Which of 8 point defects in crystals that contain niobium has a defect formation energy of 17.1 eV, within 0.1 eV? Candidates are calculated one at a time with PBEsol in the unnamed plane-wave code.

The table below collects the maximum shift of a host atom of each candidate, known from previous calculations.

| candidate | crystal structure | defect | max. shift of a host atom (Å) |
|---|---|---|---|
| TiNbAl12W2 | Pmmm | W-on-Al antisite (site 1 of 6), cell of 32 atoms | 0.0 |
| Ta2Nb4C3 | Cm | Nb vacancy (site 1 of 4), cell of 26 atoms | 0.1 |
| NbMoN2 | P-6m2 | Nb vacancy, cell of 35 atoms | 0.1 |
| La3NbO7 | Cmcm | Nb vacancy, cell of 43 atoms | 0.4 |
| K2TaNbO6 | Cm | K vacancy (site 1 of 2), cell of 29 atoms | 0.1 |
| TaNb3Al12 | P2/m | Al vacancy (site 2 of 6), cell of 31 atoms | 0.1 |
| Ba2NbGaO6 | P4/mmm | O vacancy (next to 2 Ga), cell of 29 atoms | 0.1 |
| Ti3NbSi3Ge | Pm | Si vacancy (site 2 of 3), cell of 31 atoms | 0.1 |

Within point defects in crystals that contain niobium, earlier results mostly pair a larger maximum shift of a host atom with a higher defect formation energy. The selection follows this. The search starts with the Nb vacancy in Ta2Nb4C3, whose defect formation energy comes out at 5.0 eV. Since this falls short, a candidate with a larger maximum shift of a host atom is chosen: the Nb vacancy in La3NbO7 (0.4 Å), which returns 17.1 eV. Close enough to 17.1 eV. This crystal is the one, found after two runs.